Finding a target mean nearest-neighbour distance among crystals of space group P-43m that contain sulfur

Which of 11 crystals of space group P-43m that contain sulfur has a mean nearest-neighbour distance of 2.3682 Å, within 0.0200 Å? We calculate the mean nearest-neighbour distance with PET-MAD-S 1.6 in UPET, one candidate at a time. We already have the mean atomic mass for all candidates. They are listed here.

| candidate | mean atomic mass (u) |
|---|---|
| TaCu3S4 | 62 |
| K4SnS4 | 45 |
| ZnCd3S4 | 66 |
| Cd4Se3S | 90 |
| Rb4SnS4 | 65 |
| Zn4Te3S | 85 |
| Li3NbS4 | 30 |
| Cs4SeS4 | 82 |
| Cd4SeS3 | 78 |
| Cs4SnS4 | 87 |
| Y3BePS4 | 48 |

Earlier results for crystals of space group P-43m that contain sulfur show that a higher mean atomic mass mostly goes with a larger mean nearest-neighbour distance. This guides the choice.

1. We start with Cs4SnS4. The result is 2.9073 Å.
2. Since the result is too high, we choose a crystal with a lower mean atomic mass. This is K4SnS4, at 45 u. Its result is 2.7663 Å.
3. Too high. We move to a lower mean atomic mass and pick Li3NbS4, whose mean atomic mass is 30 u. This gives 2.3757 Å.

So the search ends with this crystal, close enough to 2.3682 Å.